The question was at which share of P replaced by As the density of In4SbP3 (P-43m) reaches 4.943 g/cm³, within 0.030 g/cm³. It was answered by calculations with GFN1-xTB in tblite 0.8.0. Calculations are restricted to the settings 0, 33.3, 66.7 and 100 %, and no others can be run.

First, a run at 66.7 % was made, giving 5.423 g/cm³. Too high a value was obtained, and one run does not show which way to go. A second run at 100 % gave 5.625 g/cm³.

Since the value moved away from the target, a run on the other side at 33.3 % followed and gave 5.201 g/cm³. This moved toward the target but not far enough, and the next run was made further on, at 0 %. It gave 4.956 g/cm³. The tolerance is met by this value, so the search was concluded.